### Finding the shear strain between [100] and [001] that gives NbW3 (P4/mmm) a chosen mean nearest-neighbour distance

Using LDA in VASP, we look for the shear strain between [100] and [001] that brings the mean nearest-neighbour distance of NbW3 (P4/mmm) to 2.7307 Å, within 0.0040 Å. The set of allowed settings is limited to 0, +1.5, +3 and +4.5 %.

As a starting point, we take 0 %. The result is 2.7389 Å. The first run used a setting at one end of the range, and its value came out too high. Only settings on one side remain, so the next run uses +3 %. It gives 2.7002 Å.

The target is bracketed by the runs at 0 % and +3 %. A run at +1.5 %, in between, gives 2.7195 Å. No available setting meets the tolerance. The neighbouring settings 0 % and +1.5 % give results on either side of 2.7307 Å, and of these 0 % comes closest with 2.7389 Å. Interpolating linearly between them, the target would be reached at about +0.6 %.

For reference, the following table collects every run from this section in the order they were made.

```
strain (%)  mean nearest-neighbour distance (Å)
0                                        2.7389
3                                        2.7002
1.5                                      2.7195
```